Of 14 crystals of space group I-4m2, one with a formation energy of −0.5609 eV/atom, within 0.0700 eV/atom, is sought. Each candidate is calculated in turn with PBEsol in GPAW.

Volume per atom of the candidates, from earlier calculations:

| candidate | volume per atom (Å³) |
|---|---|
| Al2InP3 | 21.99 |
| ZnHg2Te3 | 32.11 |
| ZrHfTiSiO8 | 11.50 |
| ZrHf2TiN4 | 11.08 |
| ScGaGeTe4 | 27.27 |
| LaAlSe3 | 29.08 |
| BaNbMnSb2 | 25.52 |
| KMnAgS2 | 21.84 |
| ZrHf2NbN4 | 11.27 |
| MgCd2SeS2 | 24.94 |
| Zr2Ge2SnC | 23.16 |
| CaLiNiP2 | 14.58 |
| SrScSi4 | 19.66 |
| NbRuO4 | 11.68 |

The choice is guided by earlier results for crystals of space group I-4m2, in which those with a larger volume per atom mostly also have a higher formation energy.

First, Al2InP3. Result: −0.4474 eV/atom. The result exceeds the target. Next: KMnAgS2, whose volume per atom is smaller (21.84 Å³). Result: −0.5940 eV/atom. The target is −0.5609 eV/atom, and this crystal meets it. Total: two runs.